Finding a target mean nearest-neighbour distance among crystals that contain tin

The task: find, among 15 crystals that contain tin, a crystal whose mean nearest-neighbour distance is 2.647 Å, within 0.030 Å. Each candidate gets its own MACE-MPA-0 calculation in MACE 0.3.16. Our starting point is the mean atomic mass of each candidate, listed below.

\begin{tabular}{lr}
\hline
candidate & mean atomic mass (u) \\
\hline
SnPS3 (P2\_1/c) & 49 \\
Si11GeSn2C2 (Cm) & 40 \\
SiGe2SnO8 (Pmm2) & 35 \\
LiTlSnSb2 (P-4m2) & 115 \\
Eu2TiSnO6 (P4/mmm) & 57 \\
MnPtSn (P4\_2/mmc) & 123 \\
Ta3Mn3Sn2 (P-6m2) & 118 \\
HfRuSn2O6 (C2/m) & 61 \\
La2NiSnO6 (P4/mmm) & 55 \\
Si3Sn3Pb4 (Cm) & 127 \\
BaSr2Sn3O9 (Cmmm) & 54 \\
GeSnSb2Se5 (Cm) & 92 \\
SiSn2Pb7 (R3m) & 172 \\
Fe3Co2NiSn6 (Cmmm) & 88 \\
NiCu2Sn (Pm) & 76 \\
\hline
\end{tabular}

Earlier results for crystals that contain tin show that those with a higher mean atomic mass mostly have a larger mean nearest-neighbour distance. We use this to guide the choice.

We start with NiCu2Sn, whose mean nearest-neighbour distance comes out at 2.616 Å. Too low. A higher mean atomic mass should help, so we try Fe3Co2NiSn6 (88 u) and get 2.630 Å. So this is the crystal we want. The search takes two runs in total.